# Determination of the strain along [001] under uniaxial stress at which CaWO4 (I4_1/a) attains a prescribed uniaxial stress

The following question is considered: at which strain along [001] under uniaxial stress is a uniaxial stress of −3.52 GPa obtained for CaWO4 (I4_1/a), within 0.30 GPa? It is answered by calculations with PBEsol in Quantum ESPRESSO. The settings open to calculation are restricted to -3, -1.5, +1.5 and +3 %.

The search is begun at +3 %, where 2.98 GPa is obtained.
The value obtained so far is too high. Since more stretching needs more tensile stress, the next run is made at −1.5 %, which gives −1.73 GPa.
A linear estimate from the last two runs places the target at about −3.2 %. The run is therefore made at −3 %, the nearest available setting, and yields −3.63 GPa.
This value lies within the tolerance of the target, so the search is concluded after three runs.